Among 9 crystals of space group R-3m, one with a linear thermal expansion coefficient at 300 K of 16 ×10⁻⁶/K, within 1 ×10⁻⁶/K, is wanted. The calculations are done with PBEsol in VASP, candidate by candidate. We start from the shear modulus of each candidate, which earlier calculations have already provided:

```
candidate,shear modulus (GPa)
YHf2B6,226.01
Hf2TiB6,255.31
K4ZnP2,8.94
NaScS2,36.58
LiYSe2,28.24
KBiS2,24.57
NaTiO2,87.97
K3Cu3P2,14.03
TiSiN2,249.25
```

The choice of candidate is guided by earlier results for crystals of space group R-3m, in which a higher shear modulus mostly came with a smaller linear thermal expansion coefficient at 300 K.

1. For Hf2TiB6, the first candidate, the calculated linear thermal expansion coefficient at 300 K is 5 ×10⁻⁶/K.
2. That is too low. Moving to a lower shear modulus, we take NaTiO2, whose shear modulus is 87.97 GPa. Its result is 13 ×10⁻⁶/K.
3. The linear estimate from the last two results is a shear modulus of about 25.22 GPa. The closest remaining candidate is KBiS2, with 24.57 GPa, and it yields 19 ×10⁻⁶/K.
4. Drawing a straight line through the previous two points, the target should be near a shear modulus of 56.27 GPa. The nearest remaining candidate is NaScS2, at 36.58 GPa, which gives 16 ×10⁻⁶/K.

That is close enough to 16 ×10⁻⁶/K, and the search among the crystals is complete.